Which of 12 crystals of space group P6_3/mmc that contain copper has a shear modulus of 8 GPa, within 2 GPa? We calculated the shear modulus with MACE-MPA-0 in MACE 0.3.16, one candidate at a time.

For each candidate, the mean nearest-neighbour distance is already available from earlier calculations and is given in the table below.

| candidate | mean nearest-neighbour distance (Å) |
|---|---|
| In2Cu2O5 | 2.03 |
| In2CuSn3 | 2.87 |
| GaCuO2 | 1.91 |
| SrCuN | 2.38 |
| Cu3Ir | 2.60 |
| Cs3CuO | 3.07 |
| LiIn2Cu3 | 2.56 |
| LiCuSn | 2.71 |
| AlCuO2 | 1.89 |
| AlInCu2O5 | 1.97 |
| CuAg2Sn3 | 2.75 |
| InCuO2 | 1.95 |

For crystals of space group P6_3/mmc that contain copper, earlier results indicate that the shear modulus is mostly lower where the mean nearest-neighbour distance is larger. The search made use of this relation.

The search started with GaCuO2, whose shear modulus comes out as 51 GPa.

With the value above the target, the search moved to CuAg2Sn3, a crystal with a larger mean nearest-neighbour distance (2.75 Å), which gives 11 GPa.

Linear estimation from the two most recent results points to a mean nearest-neighbour distance of about 2.81 Å. Among the remaining crystals, In2CuSn3, with 2.87 Å, is closest and gave 11 GPa.

The value lies above the target. The next candidate, Cs3CuO, has a larger mean nearest-neighbour distance of 3.07 Å and gives 6 GPa.

This crystal thus satisfies the target of 8 GPa within the tolerance and is the one sought.